The question is which of 13 crystals of space group Cmmm that contain nitrogen has a density of states near the Fermi level of 0.33 states/eV per atom, within 0.02 states/eV per atom. The density of states near the Fermi level is calculated with PBEsol in VASP 6.6.1, one candidate at a time. Input data: the mean nearest-neighbour distance of each candidate, from earlier calculations.

```
candidate,mean nearest-neighbour distance (Å)
HfTi2CrN4,2.0979
Zr4CN3,2.2862
ZrHfN,2.2252
Mn2Zn2N,1.9898
Ti4CN3,2.1067
HfTiN,2.1183
ScTi3N4,2.1138
Hf4CN3,2.2519
YZr2InN4,2.3018
Zr3HfN4,2.2527
ZrHf2VN4,2.1888
Cr4CN3,2.0042
ZrNbMo2N4,2.1716
```

The choice of candidates relies on earlier results for crystals of space group Cmmm that contain nitrogen. There, the density of states near the Fermi level mostly falls as the mean nearest-neighbour distance rises. Those with a larger mean nearest-neighbour distance mostly have a lower density of states near the Fermi level.

The first calculation is for Cr4CN3. The result is 0.74 states/eV per atom. Too high. The next pick is Zr3HfN4, whose mean nearest-neighbour distance is larger, at 2.2527 Å. It gives 0.32 states/eV per atom. Its value meets the target of 0.33 states/eV per atom within the tolerance. The search stops with this crystal.